The aim is to find the strain along [0001] under uniaxial stress at which Si5Ge3SnC3 (P3m1) reaches a mean nearest-neighbour distance of 2.088 Å, to within 0.001 Å. We use PBE calculations, run in VASP 6.6.1. We can only run the calculation at -1, -0.5, 0, +0.5 and +1 %.

At 0 %, the first run gives 2.082 Å.

The value so far is too low. Since stretching a crystal usually moves its atoms apart, the next setting to try is +1 %, which gave 2.088 Å. That is inside the tolerance for a target of 2.088 Å, so we stop after two runs.